For ZrHfCo4Si4 (Cmmm), the strain along [010] under uniaxial stress giving a density of states near the Fermi level of 0.564 states/eV per atom, within 0.005 states/eV per atom, was sought. The runs used AM05 in Quantum ESPRESSO. All crystals were taken in structures that had already been relaxed with PBE. Runs were available for -3, -1.5, 0, +1.5 and +3 %, and only for these.

Starting at 0 %, the calculation returned 0.530 states/eV per atom. A second run was made at -3 %, because the value was too low and one run did not show the direction. This run gave 0.605 states/eV per atom. From the last two runs, a linear estimate placed the target near -1.4 %. Since -1.5 % was the closest available setting, it was used, giving 0.565 states/eV per atom. This was within the tolerance, and the search ended after three runs.